Using rev-vdW-DF2 in CP2K, we go through 14 crystals of space group Cmmm one by one, looking for a maximum zone-centre phonon frequency without LO shift of 341.4 cm⁻¹ within 20.0 cm⁻¹.

We already have the volume per atom for all candidates from earlier calculations. Here they are:

```
candidate    volume per atom (Å³)
K2Ca2BrCl5                  31.54
TaW                         16.78
AlMo                        15.33
SnSiO4                      10.18
AlW                         15.33
SnBrCl                      35.10
HfSnO4                      12.59
Cs2Ca2BrCl5                 32.40
Rb2Ca2BrCl5                 31.70
TaW3                        16.34
CaBrCl                      30.65
SrBrCl                      36.15
TaAl                        16.67
NbAl                        16.87
```

Past results for crystals of space group Cmmm point the way: a larger volume per atom has mostly come with a lower maximum zone-centre phonon frequency without LO shift, and the choice follows from that.

The first candidate is TaW, and its maximum zone-centre phonon frequency without LO shift comes out as 196.2 cm⁻¹.

Too low a value calls for a smaller volume per atom. The candidate SnSiO4, with 10.18 Å³, is calculated next and gives 797.9 cm⁻¹.

The result is too high, so the next volume per atom should be larger. TaAl has 16.67 Å³. It gives 302.2 cm⁻¹.

A linear estimate based on the last two results gives a volume per atom of roughly 16.16 Å³. Among those left, TaW3 is closest at 16.34 Å³. Its result is 209.8 cm⁻¹.

The result for TaW3 moved away from the target, against the rule of thumb, so the volume per atom is clearly not all that counts. We carry on with the search. The next candidate is AlMo, selected for its smaller volume per atom of 15.33 Å³, since the previous value was too low. Its result is 353.6 cm⁻¹.

That fits the target of 341.4 cm⁻¹, so this crystal is the answer.